### Searching crystals of space group Cmcm for a chosen volume per atom

We look for a crystal with a volume per atom of 47.48 Å³ within 0.60 Å³ among 12 crystals of space group Cmcm. Each candidate gets its own PBEsol calculation in GPAW.

The mean atomic mass is known beforehand for every candidate, as the table shows.

| candidate | mean atomic mass (u) |
|---|---|
| AlAs | 50.95 |
| VSe | 64.96 |
| Ni2AuSn | 108.27 |
| InSb | 118.29 |
| Na2LiTe3 | 72.62 |
| AgNbO3 | 49.75 |
| MgZr2O5 | 35.84 |
| Na2Ge2Se5 | 65.12 |
| LaCrGe2 | 84.04 |
| SnSbClO2 | 61.58 |
| CsSn | 125.81 |
| TiSi2 | 34.68 |

Earlier results on crystals of space group Cmcm guide the search. In that group, crystals whose mean atomic mass is higher mostly have a larger volume per atom. The search begins with AlAs and obtains 18.10 Å³. Since the value is too low, we choose CsSn, with a higher mean atomic mass of 125.81 u, and obtain 47.41 Å³. CsSn yields 47.41 Å³ and meets the target. The search takes two runs.